**Crystals that contain tin selected by their minimum direct gap**

The aim is to find, among 12 crystals that contain tin, a crystal with a minimum direct gap of 0.476 eV, allowing 0.090 eV. Calculations with revPBE in FLEUR MaX-R8.1 are done for one candidate after another. The geometries were taken from an earlier relaxation with PBE. Each candidate's mean atomic mass, known beforehand, appears in the table below.

| candidate | mean atomic mass (u) |
|---|---|
| TaInSn2O6 (P4/mmm) | 62.92 |
| Ge2Sn2Te3Se (Cm) | 105.56 |
| BaCaSn2O6 (P4/mmm) | 51.08 |
| ZnSnSeS (P3m1) | 73.78 |
| Cs2SnI6 (Fm-3m) | 127.33 |
| BaSn2PbO6 (P4/mmm) | 67.79 |
| ZrSnPb2O6 (P4/mmm) | 72.03 |
| Ba2ZrSnO6 (P4/mmm) | 58.06 |
| Sr2HfSnO6 (P4/mmm) | 56.84 |
| CaSnO3 (cubic perovskite) | 41.36 |
| BaSnO3 (cubic perovskite) | 60.81 |
| Li2SnF6 (P-31m) | 27.40 |

Earlier results for crystals that contain tin show that those with a higher mean atomic mass mostly have a smaller minimum direct gap. This trend guides the choice among the candidates.

1. The first candidate is Li2SnF6, and its minimum direct gap comes out as 5.234 eV.
2. As the value is too high, the next candidate should have a higher mean atomic mass. For Cs2SnI6, with 127.33 u, the calculation gives 0.346 eV.
3. That falls short of the target, which points to a lower mean atomic mass. The next candidate is ZnSnSeS (73.78 u), and it yields 1.317 eV.
4. Since the value is too high, we move to a crystal with a higher mean atomic mass, namely Ge2Sn2Te3Se at 105.56 u. Its result is 0.484 eV.

Since this result falls within the tolerance, this is the crystal that was sought, found after four runs.